### Setting the strain normal to the plane of Sc4AlGaN6 (P4/nmm) by varying the biaxial strain in the (100) plane

Calculations with PET-OMAD-S in UPET 0.3.1 are used to find a biaxial strain in the (100) plane for Sc4AlGaN6 (P4/nmm). At that setting, the strain normal to the plane should equal 0.689 % within 0.070 %. Only the settings -1.5, -0.75, +0.75 and +1.5 % can be computed. Values between them are not available.

The search starts at +1.5 %, which gives -0.579 %. The current value is too low. We recall that a crystal that is stretched in a plane usually gets thinner across it. This points to -0.75 % as the next setting, and the calculation gives 0.350 %.

On a linear estimate, the target lies at about -1.57 %. The nearest setting we can use is -1.5 %. There the value is 0.731 %. The target of 0.689 % is thus met. The search required three runs.